**Band gap screening across crystals that contain indium**

Among 10 crystals that contain indium, I searched for a band gap of 0.77 eV within 0.09 eV, running BLYP in Quantum ESPRESSO for one candidate at a time. The structures had been relaxed with PBEsol beforehand. Mean atomic mass is available for all candidates beforehand:

```
candidate,structure,mean atomic mass (u)
InAgO2,R-3m,63.7
Al2In3P5,Cm,55.3
ScAl2In3N6,Cm,44.0
In6SbAs4P,Cm,95.1
Al3In3SbAs4P,Cm,73.2
LiIn4F5,R-3m,56.1
ScIn3O6,R3,48.5
Sc2AlGa4InO12,P1,35.1
ZnIn2Se4,P-42m,87.3
Y3Al2InN6,P3m1,43.3
```

The choice is guided by earlier results for crystals that contain indium, where a higher mean atomic mass mostly came with a smaller band gap.

1. The calculated band gap of In6SbAs4P, the first candidate, is 0.00 eV.
2. The result is too low. Al3In3SbAs4P, whose mean atomic mass is 73.2 u and so lower, gives 0.72 eV.

That is close enough to 0.77 eV to be within the tolerance, so this crystal is the one sought.